## Searching single layers that contain chlorine for a chosen electron affinity

The aim was to find, among 10 single layers that contain chlorine, one whose electron affinity is 3.8 eV to within 0.1 eV, calculating candidates one after another with r2SCAN+rVV10 in VASP. The geometries used here come from earlier relaxations with PBE+D3(BJ).

For each candidate the band gap is already known from earlier calculations:

\begin{tabular}{lr}
\hline
candidate & band gap (eV) \\
\hline
CdCl2 & 4.613 \\
HfNCl & 2.593 \\
VClO & 0.163 \\
MgCdCl4 & 4.898 \\
Mg2BrCl3 & 6.470 \\
VCl3 & 0.567 \\
InClO & 3.208 \\
MgCl2 & 6.980 \\
ZnCl2 & 5.286 \\
LiBiCl4 & 3.300 \\
\hline
\end{tabular}

Among single layers that contain chlorine, a larger band gap has mostly gone with a smaller electron affinity in earlier results, and this guides which candidate to try. The search began with MgCl2, with a result of 1.6 eV. As this falls short of the target, we moved to LiBiCl4, a crystal with a smaller band gap (3.300 eV), which gives 4.5 eV. A straight line through the last two results puts the target at a band gap of about 4.188 eV. Of the remaining candidates, CdCl2 (4.613 eV) comes nearest, and it gives 3.8 eV. This is within the tolerance, so the crystal sought has been found after three runs.